Calculations with PBE+D3(BJ) in VASP were used to determine the strain along [010] under uniaxial stress at which Sb2Se3 (Pnma) attains a band gap of 0.70 eV, within 0.01 eV. Only the settings -3, -2, -1 and 0 % are accessible in the present set of runs.

We started at 0 %, which gives 0.82 eV. -1 % was tried next, because the first run, made at the end of the range of settings, gave a value that was too high and left candidates on one side only. It gave 0.74 eV. That step was correct in direction but too short. At -3 %, further on, the result is 0.64 eV. A straight line through the last two runs reaches the target at about -1.8 %. The nearest available setting, -2 %, gives 0.70 eV. No further settings were tried, as this value falls within the tolerance. The search thus required four runs.